We looked for the strain along [100] under uniaxial stress at which Li2S3N2O3 (C2) has a minimum direct gap of 2.726 eV, to within 0.004 eV, using r2SCAN0+D4 in the unnamed plane-wave code. All calculations started from structures that had been relaxed with LDA. Only the settings -1, 0, +1 and +2 % were available for the runs.

The first run, at 0 %, gave 2.715 eV. The value was below the target. Since the direction was not yet known, we tried +1 % next and got 2.735 eV. Neither 0 % nor +1 % gave a result within the tolerance, although 2.726 eV lay between their results and no setting exists between them. The nearer one was +1 %, at 2.735 eV. Interpolating linearly gave roughly +0.6 % for the target.